We want the volume per atom of Si3Ge3SnC (Cm) to come to 19.560 Å³, within 0.020 Å³, by changing the biaxial strain in the (001) plane. Calculations with MACE-MPA-0 in MACE show when it does. Only the settings -2.25, -1.5, -0.75 and 0 % are available for runs.

We start at 0 % and get 19.697 Å³. So far the result is too high. We know that stretching a crystal usually gives it more volume, so we move to −0.75 % and get 19.559 Å³. This meets the target within the tolerance, and the search ends. For exactly 19.560 Å³, interpolation between the runs gives about −0.745 %.